### Searching crystals of space group I-4m2 for a crystal with a chosen transverse speed of sound

Among 14 crystals of space group I-4m2, the search looks for one whose transverse speed of sound comes to 4.53 km/s, give or take 0.10 km/s, calculating candidates one by one with PBEsol in VASP. The table below gathers the mean nearest-neighbour distance of each candidate, taken from earlier calculations.

```
candidate   mean nearest-neighbour distance (Å)
Mg2Cd3Se5                                 2.597
BaSrCu4O4                                 1.968
Hf2SiGeO8                                 1.759
KMnAgS2                                   2.687
AlGa2As3                                  2.455
Cd3Te2Se                                  2.734
Be4CdSe3S2                                2.213
InB2PN2                                   1.818
Mg3Te2S                                   2.633
ScAl2N3                                   1.942
Ga2BP3                                    2.190
TiSi2SnO8                                 1.701
Zn2BeSeS2                                 2.252
CdHg4Te5                                  2.819
```

Past results for crystals of space group I-4m2 suggest that a larger mean nearest-neighbour distance mostly comes with a lower transverse speed of sound. The search leans on that tendency when picking candidates.

To start with, InB2PN2 is calculated and gives 4.82 km/s.

The value lies above the target. A larger mean nearest-neighbour distance is needed, and ScAl2N3, with 1.942 Å, gives 4.55 km/s.

That falls inside the tolerance, so this is the crystal the search set out to find.